# Finding the biaxial strain in the (100) plane that gives BeCl2 (Ibam) a target effective hole mass

We want to find the biaxial strain in the (100) plane at which BeCl2 (Ibam) has an effective hole mass of 3.093 mₑ, to within 0.003 mₑ, using GLLB-SC in GPAW 26.7.0. Before these calculations, all structures were relaxed with r2SCAN+D3(BJ). Because runs can only be done at -2, -1, 0, +1 and +2 %, the question has to be settled at one of these settings.

The search begins at -1 %, where the value is 3.147 mₑ. Because the result is too high and the trend is not yet known, a second calculation follows at +1 %, with 3.091 mₑ. This meets the tolerance, and the search is finished. If we interpolate between the runs, the value would be exactly 3.093 mₑ at roughly +0.93 %.